We look for a crystal among 11 crystals of space group Pm-3m whose entropy at 298 K is 33.79 J/(K·mol of atoms), to within 1.00 J/(K·mol of atoms). Candidates are calculated one by one with PBEsol in VASP. The table below lists the volume per atom of each candidate, taken from earlier calculations.

```
candidate  volume per atom (Å³)
NiPt3Si8                 15.221
RbK3Br4                  36.596
Sc3InB                   19.954
CaPb3F8                  16.090
Mg8SiSn3                 24.360
K4IBr3                   37.483
Ba3SrTe4                 40.556
Sc3InN4                  11.573
Sc3InO                   17.004
BaCa3S4                  25.244
Li8TeS3                  16.795
```

The choice is guided by what earlier results show for crystals of space group Pm-3m: where the volume per atom is larger, the entropy at 298 K is mostly higher as well. Starting with Sc3InN4, we obtain 17.96 J/(K·mol of atoms). Since the value falls short of the target, BaCa3S4 was taken next because of its larger volume per atom of 25.244 Å³. The result is 32.95 J/(K·mol of atoms). That matches the target of 33.79 J/(K·mol of atoms), so this crystal is the one sought.